What pressure gives SrGeO3 (R32) a lattice parameter a of 5.660 Å, within 0.010 Å? PBE calculations in VASP provide the answer. Calculations are available only at 0, 5, 10, 15 and 20 GPa.

At 20 GPa, the first run gives 5.572 Å.

So far the result is too low, and pressure usually shortens the lattice parameters. The search therefore continues with 10 GPa, giving 5.653 Å. This meets the target of 5.660 Å within the tolerance after two runs.